This entry searches 12 crystals of four elements for one with a transverse speed of sound of 3.49 km/s, within 0.08 km/s. Candidates are calculated one by one with SevenNet-l3i5 in SevenNet. The table lists the mean atomic mass of all candidates, known beforehand.

| candidate | structure | mean atomic mass (u) |
|---|---|---|
| MnCoCu3Pd3 | Pmm2 | 77.97 |
| LuYSi2O7 | C2 | 39.28 |
| Cd2Cu2SeS3 | Cm | 65.88 |
| AlIn3Cu4O8 | C2/m | 47.10 |
| VSn3Se2S6 | C2 | 63.11 |
| Sr2CaSn3O9 | P4/mmm | 47.70 |
| SrCaZr2O6 | Imm2 | 40.61 |
| Ba2ZrTiO6 | Fm-3m | 50.97 |
| NiPt4W2Si5 | Pm | 112.26 |
| Gd8SeS3O8 | P-3m1 | 78.06 |
| Sr2Sc2As2C | P-6m2 | 61.00 |
| Ta2Nb4HgSn | Pm | 131.60 |

For crystals of four elements, earlier results indicate that the transverse speed of sound is mostly lower where the mean atomic mass is higher. The search uses this to decide which candidate to try. Run 1 is NiPt4W2Si5. Its transverse speed of sound comes out as 1.82 km/s. This is too low. The next candidate is VSn3Se2S6, whose mean atomic mass is lower, at 63.11 u. It gives 1.97 km/s. Too low, so the search moves to a lower mean atomic mass. LuYSi2O7 has 39.28 u and gives 3.53 km/s. This is the crystal searched for. The search ends.